ZrPbS (P4/nmm): lattice parameter c as a function of pressure

For ZrPbS (P4/nmm), the pressure was sought at which the lattice parameter c equalled 8.239 Å to within 0.002 Å. The lattice parameter c was calculated with PBE using SIESTA. No settings other than 0, 0.5, 1 and 1.5 GPa could be used for the runs.

The search began at 1 GPa, where the result was 8.208 Å.

The current value was too low, and because pressure usually shortens the lattice parameters, the search turned to the side this implied. At 0.5 GPa the result was 8.223 Å.

A linear estimate put the target at approximately −0.03 GPa. The closest setting that could be used was 0 GPa, where the result was 8.239 Å.

The value was within the tolerance, so the search concluded after three runs.